The question is this. At what pressure does the mean nearest-neighbour distance of LaFeAsO (P4/nmm) reach 2.2885 Å, within 0.0030 Å? We answer it with PBEsol calculations in SIESTA. Bear in mind that the runs are limited to 0, 4, 8, 12 and 16 GPa.

Run one, at 0 GPa, returns 2.3380 Å. So far the value is too high. Since pressure usually brings the atoms closer together, the search moves to 8 GPa. The result is 2.3092 Å.

A straight line through the last two runs reaches the target at about 13.8 GPa. The nearest setting available is 12 GPa. It gives 2.2974 Å. On a straight line through the last two results, the target lies at about 15.0 GPa. At 16 GPa, the nearest available setting, we get 2.2868 Å. That is close enough to 2.2885 Å. The search stops after four runs.

The following table gathers the runs just described. The order is that in which they were made.

```
pressure (GPa)  mean nearest-neighbour distance (Å)
0                                            2.3380
8                                            2.3092
12                                           2.2974
16                                           2.2868
```